**Screening the band gap of crystals of four elements**

Among 16 crystals of four elements, we seek one whose band gap is 1.749 eV within 0.100 eV, calculating candidates one by one with LDA in PySCF 2.15.1. The crystal structures had been relaxed beforehand with PBEsol. For all candidates, the mean atomic mass is available beforehand:

| candidate | mean atomic mass (u) |
|---|---|
| LaGdAs2O8 (I-4m2) | 47.8 |
| Al3GaSb2As2 (P-4m2) | 68.0 |
| MgPbTeSe (Pmm2) | 109.5 |
| Li2NbBiO6 (R-3) | 41.2 |
| Ge6TeSe2S3 (P2/m) | 68.1 |
| Pb3TeSeS (I4mm) | 143.4 |
| TlPbI2Br (Pmmm) | 149.1 |
| Al2GaIn3Sb6 (P3m1) | 99.9 |
| AlIn2SbAs2 (Imm2) | 88.0 |
| Al2InAs2P (I-4m2) | 58.3 |
| K2TaNbO6 (Amm2) | 44.8 |
| GaInCu2O4 (P-3m1) | 47.0 |
| HfWCN (P3m1) | 97.1 |
| Al2GaBN4 (Pm) | 23.8 |
| KZr2BiO6 (P4/mmm) | 52.7 |
| Cs2AgPCl6 (Fm-3m) | 61.7 |

Among crystals of four elements, a higher mean atomic mass mostly goes with a smaller band gap, according to earlier results. The search uses this trend to pick the next candidate. HfWCN comes first and gives 0.000 eV. Since the result falls short of the target, the next choice is K2TaNbO6, whose mean atomic mass of 44.8 u is lower. It yields 1.804 eV. With this result the crystal sought is found, and no further candidates are examined.